**Which of the crystals of space group P1 that contain nitrogen has the wanted formation energy**

The aim is to find, among 15 crystals of space group P1 that contain nitrogen, one with a formation energy of -0.190 eV/atom, within 0.040 eV/atom. Candidates are calculated one by one with r2SCAN in GPAW 26.7.0.

Known mean atomic mass of the candidates:

| candidate | mean atomic mass (u) |
|---|---|
| Al3In5N8 | 48 |
| MgZn3Si2Ge2N8 | 33 |
| Si3GeN4O2 | 24 |
| ZnCd5W2N8 | 69 |
| Zn4SiGeSn2N8 | 44 |
| YAlIn2N4 | 50 |
| YZn2InSi2N6 | 40 |
| Ta6NbSbN8O8 | 64 |
| ZrZn4SiGeSnN8 | 43 |
| SiGe3N4O2 | 33 |
| MgZnSiGeN4 | 31 |
| Mg5ZnAl4N8 | 23 |
| Mg3ZnSi2Ge2N8 | 28 |
| Zn4Si3GeN8 | 33 |
| Zr2Zn4SiGeN8 | 41 |

In earlier results for crystals of space group P1 that contain nitrogen, mean atomic mass and formation energy mostly rise together. A candidate with a higher mean atomic mass is therefore expected to have a higher formation energy.

The first candidate is Zn4Si3GeN8, with a formation energy of -0.778 eV/atom.

The last result is too low. A higher mean atomic mass points to YAlIn2N4 (50 u), which gives -0.807 eV/atom.

Contrary to the guide, YAlIn2N4 moves the result away from the target. Other factors besides the mean atomic mass matter here. The search continues. Since the value is too low, ZnCd5W2N8 is tried next for its higher mean atomic mass of 69 u. It gives -0.164 eV/atom.

This crystal meets the target of -0.190 eV/atom, and the search ends after three runs.